# Finding a crystal with a given maximum zone-centre phonon frequency without LO shift among crystals that contain lanthanum

The question was which of 11 crystals that contain lanthanum had a maximum zone-centre phonon frequency without LO shift of 308.8 cm⁻¹, within 20.0 cm⁻¹. We calculated the maximum zone-centre phonon frequency without LO shift one candidate at a time, with rev-vdW-DF2 in CP2K 2026.2.

From earlier calculations we already had the mean nearest-neighbour distance of each candidate, listed below.

```
candidate   structure  mean nearest-neighbour distance (Å)
LaSe        rock salt                                 3.05
LaYAl4Rh6      P6/mmm                                 2.61
LaCuO2           R-3m                                 1.98
LaAg2          P6/mmm                                 2.99
LaGa2          P6/mmm                                 2.78
LaH2         fluorite                                 2.44
LaYGa4Rh6      P6/mmm                                 2.63
LaSn3      Cu3Au type                                 3.45
LaPb3      Cu3Au type                                 3.54
LaPd3      Cu3Au type                                 2.99
LaIrP          I4_1md                                 2.64
```

The choice was guided by earlier results for crystals that contain lanthanum, where those with a larger mean nearest-neighbour distance mostly had a lower maximum zone-centre phonon frequency without LO shift.

1. The search began with LaPb3, at 110.2 cm⁻¹.
2. It was too low, so we went for a crystal with a smaller mean nearest-neighbour distance. That was LaAg2, at 2.99 Å, and it came out at 145.1 cm⁻¹.
3. With the result below the target, we chose LaIrP, which had a smaller mean nearest-neighbour distance at 2.64 Å, and got 324.7 cm⁻¹.

This was the crystal we wanted, so we stopped there.